# A target minimum direct gap among crystals that contain molybdenum

This entry looks for a minimum direct gap of 1.126 eV, to within 0.020 eV, among 12 crystals that contain molybdenum, calculating one candidate at a time with r2SCAN+D3(BJ) in VASP. Earlier calculations already give the volume per atom of every candidate, listed below.

```
candidate   structure  volume per atom (Å³)
W2Mo2Te5S3         Pm                 23.01
MoSe2        P6_3/mmc                 20.46
Mo2TeSe2S        P3m1                 20.91
WMoSe3S        P2_1/m                 19.91
WMo3Se2S6        Pmm2                 18.55
WMo3S8           Imm2                 17.89
WMoSe2S2         P3m1                 19.12
Mo4Te2SeS5         Cm                 20.24
Mo2TeS3            Cm                 19.88
WMo3Se2S6        Imm2                 18.55
TaReMo2S8        Pmm2                 17.94
Mo4TeSe4S3         Cm                 20.09
```

Earlier results for crystals that contain molybdenum show that those with a larger volume per atom mostly have a smaller minimum direct gap. This guides the choice among the candidates. Starting with WMo3Se2S6 (Pmm2), the result is 1.409 eV. With the value too high, Mo4TeSe4S3 comes next for its larger volume per atom of 20.09 Å³, and it gives 1.138 eV. This is the crystal we were looking for, so the search stops here.